To determine the share of Mo replaced by Ta at which WMo3 (Cmmm) attains a distance to the site's neighbours of 2.750 Å, within 0.001 Å, a series of EAM calculations was carried out in LAMMPS. Calculations are available only at 0, 3.7, 8.33 and 16.67 %, so the search is confined to these settings.

A first run at 3.7 % produces 2.738 Å. The result lies below the target. To find out which way to go, a further run at 0 % was performed, which gives 2.733 Å.

The value moved away from the target, and the search therefore turns to 8.33 %, on the opposite side, yielding 2.741 Å. A linear estimate based on the two most recent runs places the target near 17.7 %, so the next calculation is made at 16.67 %, the closest available setting. It yields 2.750 Å. This is close enough to the target of 2.750 Å, and the search ended after four runs.